## Determination of the biaxial strain in the (001) plane at which SiGe (Imm2) attains a specified in-plane stress

The aim is an in-plane stress of 3.4 GPa (tolerance 0.4 GPa) for SiGe (Imm2), to be reached by adjusting the biaxial strain in the (001) plane. All runs are carried out with GPAW at the PBE level. Only the settings -2, -1, +1 and +2 % can be used for runs.

At -2 %, a value of -3.8 GPa is obtained. Because more stretching needs more tensile stress, a value that is too low indicates on which side the search should continue. Accordingly, +1 % is tried next, and 1.7 GPa is obtained. On a straight line through the last two results the target lies near +1.9 %. This is approximated by +2 %, which gives 3.3 GPa. The result agrees with the target, 3.4 GPa, to within the tolerance. The search is therefore stopped.